I searched for the share of Sn replaced by Hf at which the lattice parameter a of Si2GeSn3N8 (Pm) comes to 8.402 Å, with a tolerance of 0.006 Å, running PBE in SIESTA. For this I'm restricted to runs at 0, 33.3, 66.7 and 100 %.

First I tried 0 %. That gives 8.417 Å.

With the first run placed at one end of the range of settings and its result too high, all remaining candidates lie on a single side. Among them, 33.3 % comes next, and it gives 8.401 Å.

That meets the target within the tolerance, after two runs.

Between the runs, an interpolation puts exactly 8.402 Å at about 31.2 %.